For LiRuN (P6_3mc), the biaxial strain in the (0001) plane is sought at which the mean nearest-neighbour distance equals 2.107 Å to within 0.002 Å. The calculations use PBE in VASP. The available settings are limited to 0, +0.8, +1.6 and +2.4 %, and no runs can be made at other values.

Starting at 0 %, the result is 2.076 Å. It is known that stretching a crystal usually moves its atoms apart. With the current value too low, this points to +0.8 % as the next setting, which gives 2.086 Å.

From a straight line through the last two points, about +2.48 % is expected to meet the target. The nearest setting is +2.4 %, and it gives 2.108 Å. This agrees with the target of 2.107 Å within the tolerance. The search stops.